### Selecting among crystals of space group P3m1 by Fermi velocity

The aim is to find, among 9 crystals of space group P3m1, a crystal whose Fermi velocity comes to 8.34 ×10⁵ m/s within 0.10 ×10⁵ m/s. The Fermi velocity of one candidate at a time is calculated with PBE in VASP.

Earlier calculations supply the mean nearest-neighbour distance of the candidates, and the table below gathers these values.

| candidate | mean nearest-neighbour distance (Å) |
|---|---|
| AlAg | 2.762 |
| NiCuMo | 2.574 |
| FeRhBiAs | 2.553 |
| InCuSeS | 2.431 |
| ZnSiBi2 | 2.714 |
| CuAgIrMo | 2.696 |
| AlFePN | 2.020 |
| CoRhBiAs | 2.534 |
| TiTaC | 2.156 |

Since earlier results for crystals of space group P3m1 show that those with a larger mean nearest-neighbour distance mostly also have a higher Fermi velocity, the mean nearest-neighbour distance served as a guide in choosing the next candidate. The first candidate is ZnSiBi2, which gives 4.03 ×10⁵ m/s. The value falls short, so AlAg is calculated next, as its mean nearest-neighbour distance of 2.762 Å is larger. This gives 8.32 ×10⁵ m/s. This crystal is therefore the one the search was looking for, found after two runs.